The aim is to find, among 15 crystals with the rock-salt structure, a crystal whose lattice parameter a is 6.00 Å within 0.06 Å. Each candidate is calculated in turn with PBEsol in VASP. The table gives the known mean atomic mass for every candidate.

```json
[
  {"candidate": "WTe", "mean atomic mass (u)": 155.7},
  {"candidate": "AgBr", "mean atomic mass (u)": 93.9},
  {"candidate": "LaTe", "mean atomic mass (u)": 133.3},
  {"candidate": "VN", "mean atomic mass (u)": 32.5},
  {"candidate": "MoSe", "mean atomic mass (u)": 87.5},
  {"candidate": "TiSi", "mean atomic mass (u)": 38.0},
  {"candidate": "NaB", "mean atomic mass (u)": 16.9},
  {"candidate": "PbSb", "mean atomic mass (u)": 164.5},
  {"candidate": "NaCl", "mean atomic mass (u)": 29.2},
  {"candidate": "HgTe", "mean atomic mass (u)": 164.1},
  {"candidate": "AlCl", "mean atomic mass (u)": 31.2},
  {"candidate": "LaP", "mean atomic mass (u)": 84.9},
  {"candidate": "LuSe", "mean atomic mass (u)": 127.0},
  {"candidate": "YTe", "mean atomic mass (u)": 108.3},
  {"candidate": "NiSi", "mean atomic mass (u)": 43.4}
]
```

Earlier results are available for crystals with the rock-salt structure. They show that the lattice parameter a mostly rises with the mean atomic mass, so a higher mean atomic mass points to a larger lattice parameter a. This guides the selection.

Starting with MoSe, the result is 5.15 Å. Since the value is too low, WTe is taken next for its higher mean atomic mass of 155.7 u. The result is 5.53 Å. This result is too low, so the next candidate should have a higher mean atomic mass. It is PbSb, with a mean atomic mass of 164.5 u, and gives 6.26 Å. The value lies above the target. The next choice is HgTe, with a lower mean atomic mass of 164.1 u. It gives 6.01 Å. The result agrees with the target of 6.00 Å within the tolerance. This crystal is the one looked for.